## On the strain along [110] under uniaxial stress required for a chosen mean nearest-neighbour distance in InAg9SnSb (P4mm)

At which strain along [110] under uniaxial stress does the mean nearest-neighbour distance of InAg9SnSb (P4mm) reach 2.9858 Å, within 0.0008 Å? Calculations with SevenNet-l3i5 in SevenNet 0.13.0 are used to find out. Runs can be performed at 0, +0.8, +1.6 and +2.4 % and at no other settings.

Starting at +1.6 %, the calculation returns 2.9915 Å. The result lies above the target. To learn which way to move, a second run is made at +2.4 %. It gives 2.9864 Å. This meets the tolerance. The search is complete.